Question: at which biaxial strain in the (001) plane does the mean nearest-neighbour distance of CaSi (Cmcm) reach 2.7414 Å, within 0.0008 Å? I answer it with PBEsol calculations in VASP. The settings available to me are -0.8, 0, +0.8 and +1.6 %, and no others.

First run at -0.8 %: 2.7367 Å.

The value so far is too low. Since stretching a crystal usually moves its atoms apart, I moved to 0 %, which gives 2.7415 Å.

That is within the tolerance, so I stop here after two runs.

By interpolation between runs, I put the exact crossing of 2.7414 Å at about -0.017 %.